At which pressure does the change in volume per atom of GaCo (CsCl type) reach -7.2 %, within 0.3 %? This is answered with HISS calculations in the unnamed code. Runs are available only at 5, 10, 15 and 20 GPa.

The first run, at 15 GPa, gives -5.8 %. The value is too high, and one run does not show the direction. A second run at 20 GPa gives -7.3 %.

The run at 20 GPa meets the target of -7.2 % with -7.3 %, after two runs. The interpolated setting for exactly -7.2 % is about 19.67 GPa.